TiSi2 (Fddd): adjusting pressure to reach a set mean nearest-neighbour distance

Runs with PBEsol in the unnamed plane-wave code search for the pressure that brings the mean nearest-neighbour distance of TiSi2 (Fddd) to 2.5232 Å, within 0.0020 Å. At 0, 3, 6 and 12 GPa a run is possible, and at no other setting.

Starting at 12 GPa yields 2.4735 Å. Current value: too low. It is known that pressure usually brings the atoms closer together. Accordingly, 3 GPa comes next and gives 2.5090 Å.

Drawing a straight line through the last two results puts the target at about -0.6 GPa. The run at 0 GPa, the nearest setting, gives 2.5226 Å. That is within the tolerance of the target, so the search ends.